### Finding the strain along [001] under uniaxial stress that gives ZrHfO4 (P-4m2) a chosen band gap

For ZrHfO4 (P-4m2), the band gap should reach 3.88 eV, within 0.02 eV. The strain along [001] under uniaxial stress needed is found with PBEsol in VASP. Calculations are available only at -3, -2, -1 and 0 %.

The first result, at 0 %, is 4.22 eV.
At the first setting, which lies at one end of those available, the value is too high. It follows that the next candidate is -2 %. This run gives 4.00 eV.
Through the last two results, a straight line meets the target at about -3.1 %, so the next run is at -3 %. It gives 3.87 eV.
That is close enough to 3.88 eV. The search needed three runs in all.